Thickness of a film with (110) faces required for a target surface energy in RuSi (CsCl type)

The question considered is which thickness of a film with (110) faces brings the surface energy of RuSi (CsCl type) to 1.78 J/m², with a tolerance of 0.01 J/m². It is answered by PBE calculations in Quantum ESPRESSO. Results exist for the settings 4.2, 8.3, 12.5 and 16.6 Å only. Intermediate settings were not computed.

Starting at 8.3 Å, the value obtained is 1.65 J/m². This is below the target. Since one run does not show which direction to take, a second run is made at 4.2 Å, giving 1.78 J/m². With this result the target of 1.78 J/m² is met within the tolerance, and the search ends.